Of 11 crystals of space group Cmmm, one with a bulk modulus of 219.49 GPa, within 4.00 GPa, is sought. Each candidate is calculated in turn with LDA in the unnamed code.

Values of formation energy from earlier calculations are as follows.

| candidate | formation energy (eV/atom) |
|---|---|
| WMoSi4 | -0.52 |
| TiTaSi2 | -0.45 |
| Al2CoCu | -0.31 |
| ZrNb3O8 | -3.05 |
| ZrSi3O8 | -3.10 |
| ZrGe3O8 | -2.37 |
| WMoO4 | -2.28 |
| WSiGe | -0.21 |
| TiIrO4 | -2.22 |
| Al3Fe5 | -0.34 |
| TiWO4 | -2.80 |

Earlier results for crystals of space group Cmmm show that those with a higher formation energy mostly have a lower bulk modulus. This guides the choice among the candidates. The first candidate is Al3Fe5. Its bulk modulus: 227.47 GPa. Too high, so a crystal with a higher formation energy is next: WSiGe, with formation energy -0.21 eV/atom. It gives 219.22 GPa. The result matches the target 219.49 GPa, so this is the crystal looked for. The search stops after two runs.